## Screening crystals that contain bismuth for a target volume per atom

Which of 14 crystals that contain bismuth has a volume per atom of 34.1 Å³, to within 0.9 Å³? I answer it with PBE in the unnamed plane-wave code, one candidate after another. The mean atomic mass is known for all candidates, as listed below.

| candidate | mean atomic mass (u) |
|---|---|
| Sc2GaBiO2 (P4mm) | 66.8 |
| Ge3BiN (Pm-3m) | 88.2 |
| AgBi2 (cubic Laves) | 175.3 |
| BiB (zinc blende) | 109.9 |
| BiSb2O2 (P4/mmm) | 96.9 |
| BiH4 (F-43m) | 42.6 |
| Si3Bi2Te2 (P4mm) | 108.2 |
| EuBi (CsCl type) | 180.5 |
| SnBi4Te (P4/nmm) | 180.4 |
| BiSb4 (P4/mmm) | 139.2 |
| Ta3AlSn2Bi2O16 (P1) | 61.7 |
| Mg3BiSb (P4mm) | 80.7 |
| Bi3Te2S (P3m1) | 152.4 |
| BiH (Pmma) | 105.0 |

I let earlier results for crystals that contain bismuth guide the choice. In those, the volume per atom is mostly larger where the mean atomic mass is higher. The first candidate is BiH4, with a volume per atom of 9.0 Å³. Too low, so I move to a higher mean atomic mass. AgBi2 has 175.3 u and comes out at 32.0 Å³. The value is too low. Next is EuBi, with a higher mean atomic mass of 180.5 u, and it gives 34.5 Å³. That is within the tolerance, so this is the crystal the search was for.